**Finding the biaxial strain in the (0001) plane at which SrHfCO (R3m) reaches a chosen minimum direct gap**

The aim here is to find the biaxial strain in the (0001) plane at which the minimum direct gap of SrHfCO (R3m) reaches 0.927 eV, within 0.010 eV. This is done with calculations using PBE in GPAW. Calculations can only be carried out at the following settings: -2.4, -1.6, -0.8 and 0 %.

The first run, at 0 %, gives 1.012 eV.

Since the first result was too high and it came from the setting at the very end of the range, the search had to move in the only direction left. This led to −0.8 %, which gave 0.926 eV.

This result is close enough to the target of 0.927 eV, and the search stops after two runs.

If the runs are interpolated, the setting for exactly 0.927 eV comes out as about −0.791 %.